# Finding the biaxial strain in the (110) plane that gives CaC2 (I4/mmm) a chosen mean nearest-neighbour distance

At what biaxial strain in the (110) plane does the mean nearest-neighbour distance of CaC2 (I4/mmm) reach 1.662 Å, to within 0.002 Å? We answer this with calculations using PBEsol in VASP. Only the settings -3.6, -2.4, -1.2 and 0 % are open to calculation, and no values in between can be tried.

At 0 %, the starting point, the result is 1.688 Å.

So far the value is too high. Physics gives a clear hint here: stretching a crystal usually moves its atoms apart. Following that hint, we move to -1.2 % and obtain 1.675 Å.

By a straight-line estimate from the two latest runs, we need about -2.4 %. The closest setting is -2.4 %, which gives 1.661 Å.

We have our answer: -2.4 %, giving 1.661 Å. It took three runs to get there.